The band gap of As2Te3 (C2/m) should come to 0.68 eV, within 0.01 eV. The number of layers that achieves this is sought with PBEsol+D3 in SIESTA. All crystals were relaxed with PBE+D3(BJ) first. The available settings are 1, 2, 3 and 4 layers, and nothing in between can be run.

At 3 layers, the first result is 0.54 eV. Too low so far. With a single point the direction is unknown, so 2 layers is tried next, giving 0.57 eV.

Going the same way, the search continues at 1 layer. Result: 0.68 eV. Here the search ends, since the result is within the tolerance.